# A search over the pressure for a given volume per atom of TiTa5Ru6 (P2/m)

Using r2SCAN in VASP, we searched for the pressure at which the volume per atom of TiTa5Ru6 (P2/m) equalled 15.555 Å³ within 0.030 Å³. Only 0, 3, 6 and 12 GPa were open to calculation, so the answer had to be chosen from among these values.

We began at 12 GPa and obtained 14.922 Å³.
Given a value that was too low, and given that pressure lowers the volume per atom, the search moved to 6 GPa. The calculation returned 15.222 Å³.
Treating the last two results as lying on a straight line gave an estimate of about -0.7 GPa, so the next run was made at 0 GPa, yielding 15.557 Å³.
This was within the tolerance of the target, and the search ended after three runs.